Our task is to find the biaxial strain in the (100) plane that brings the in-plane stress of Ti8N5 (P-4m2) to 2.47 GPa, within 0.50 GPa. Each trial is a calculation with r2SCAN, run in VASP 6.6.1. Not every setting can be computed. The runs are limited to -1.5, -0.75, +0.75 and +1.5 %.

The first run, at -0.75 %, gives -2.47 GPa. Here the result is too low. Since more stretching needs more tensile stress, we can tell where to look rather than guess. The next run uses +1.5 %, and it yields 4.83 GPa. From the last two points, a straight line predicts the target at roughly +0.77 %. At +0.75 %, the nearest available setting, we get 2.35 GPa. This is within the tolerance of the target, so the search ends after three runs.